A screen of crystals that contain indium by band gap

In this part we want to find which of 9 crystals that contain indium has a band gap of 3.17 eV, within 0.03 eV. The band gap is calculated for one candidate at a time with PBEsol in FLEUR.

The table below lists the mean atomic mass of each candidate, which we already know.

```
candidate,structure,mean atomic mass (u)
Al2GaInSb4,Pm,90.7
RbInH4,I-4m2,34.1
In2CS,R3m,68.4
Sc3InN4,P4/mmm,38.2
La6InHgC2,P4/mmm,117.3
In2BiSb,P2_1/m,140.1
InPd2Sb,P-6m2,112.4
AlGa2InAs4,P-4m2,72.6
AlInAs2,P-4m2,72.9
```

Our choice was guided by earlier results for crystals that contain indium, where those with a higher mean atomic mass mostly have a smaller band gap.

The first candidate is Al2GaInSb4, and its band gap comes out as 0.19 eV.

That falls short of the target. Moving to a lower mean atomic mass, we tried Sc3InN4 at 38.2 u, which gives 0.25 eV.

This is lower than we want, so we went to RbInH4, whose mean atomic mass of 34.1 u is lower. We get 3.16 eV.

This matches 3.17 eV within the tolerance, so the search is over.